Which of 11 crystals of space group Fd-3m has an elastic constant C11 of 405 GPa, within 10 GPa? We calculate the elastic constant C11 for one candidate at a time, with r2SCAN in the unnamed code. Earlier calculations give the mean nearest-neighbour distance of each candidate. The table below lists them.

```
candidate  mean nearest-neighbour distance (Å)
VAgO3                                   1.9900
SnSe2                                   2.7215
SnS2                                    2.5778
Co                                      2.4179
AgNbO3                                  2.1073
Pd                                      2.7063
Ge3Sb4                                  2.7178
AgSbO3                                  2.0906
LiGa                                    2.6717
TaAgO3                                  2.1071
Ge3N4                                   1.9212
```

For crystals of space group Fd-3m, earlier results link mean nearest-neighbour distance and elastic constant C11. Where the mean nearest-neighbour distance is larger, the elastic constant C11 is mostly lower. This helps us pick candidates. The search begins with SnS2, which gives 72 GPa. Too low. We need a smaller mean nearest-neighbour distance, so we take VAgO3 (1.9900 Å). It gives 207 GPa. This lies below the target. So we move to a smaller mean nearest-neighbour distance. Ge3N4 has 1.9212 Å and gives 404 GPa. This crystal meets the target of 405 GPa. The search ends after three runs.